**Pressure as a control on the volume per atom of Y2Hf2O7 (Fd-3m)**

This exercise finds the pressure giving Y2Hf2O7 (Fd-3m) a volume per atom of 12.2 Å³, within 0.1 Å³. All runs are SevenNet-0 calculations in SevenNet. Only the settings 0, 4, 8 and 16 GPa are available for runs.

The first run, at 0 GPa, gives 13.2 Å³. So far the result is too high. We know that pressure lowers the volume per atom. This points to 4 GPa as the next setting, which gives 13.0 Å³. From the last two runs, a linear estimate gives roughly 20.0 GPa. The nearest setting is 16 GPa, with a result of 12.2 Å³. This falls within the tolerance. The search is complete after three runs.